## Finding the pressure at which MgZn (CsCl type) reaches a target mean nearest-neighbour distance

For MgZn (CsCl type), a mean nearest-neighbour distance of 2.7225 Å is wanted, within 0.0050 Å. The pressure that gives it is found from r2SCAN calculations in VASP 6.6.1. The runs are limited to 0, 2.5, 5 and 7.5 GPa.

At 0 GPa, a first value of 2.8214 Å is obtained. The present value is too high. The side to search is set by a known relation: pressure usually brings the atoms closer together. Accordingly 5 GPa is used. It yields 2.7517 Å. A straight line through the last two runs reaches the target at about 7.1 GPa. The nearest available setting is 7.5 GPa. It gives 2.7243 Å. The run at 7.5 GPa gives 2.7243 Å. The target is met. The search took three runs.